Finding the biaxial strain in the (001) plane that gives ScAlGaN3 (Imm2) the wanted band gap

The question here is what biaxial strain in the (001) plane brings the band gap of ScAlGaN3 (Imm2) to 1.54 eV, to within 0.01 eV. Calculations with PBE in SIESTA answer it. The settings we could run are -1, 0, +1 and +2 %. Nothing in between was computed.

At 0 % the result is 1.63 eV. That's too high, and one run doesn't show which way to go, so the next is at +1 %. It gives 1.71 eV.

The last two runs, joined by a straight line, hit the target at roughly -1.1 %. -1 % is the nearest setting I can use, and it gives 1.54 eV. This one is inside the tolerance, and the search ends with three runs.